It is to be determined which of 10 crystals of space group Pmmm reaches a density of 7.96 g/cm³, with a tolerance of 0.30 g/cm³. The calculations are run one candidate at a time in UPET, with PET-OMat-S.

For each candidate, the mean atomic mass is known beforehand. These values are listed here.

| candidate | mean atomic mass (u) |
|---|---|
| HgPt10Si2Pb | 172.48 |
| YSc2N3 | 36.81 |
| Al4NiCu2Ir | 60.74 |
| MnFeCo2Ni2Pt2 | 92.02 |
| VMnB4 | 24.85 |
| NbCoNiIr | 100.69 |
| Al3RhRu2 | 64.33 |
| Mn2HgSn | 107.29 |
| Si2GeSnO8 | 31.29 |
| TiTa7C8 | 88.16 |

Among crystals of space group Pmmm, a higher mean atomic mass has mostly been found together with a higher density in earlier results. The choice of the next candidate was guided by this. A first calculation for TiTa7C8 yields 13.17 g/cm³. Too high a value is found, so the search moves to a lower mean atomic mass. For YSc2N3, with 36.81 u, 4.83 g/cm³ is obtained. Following a straight line through the last two results, a mean atomic mass of about 56.08 u should fit. Al4NiCu2Ir, with 60.74 u, is the nearest remaining and gives 7.69 g/cm³. With this, the sought crystal is found, and no further candidates were calculated.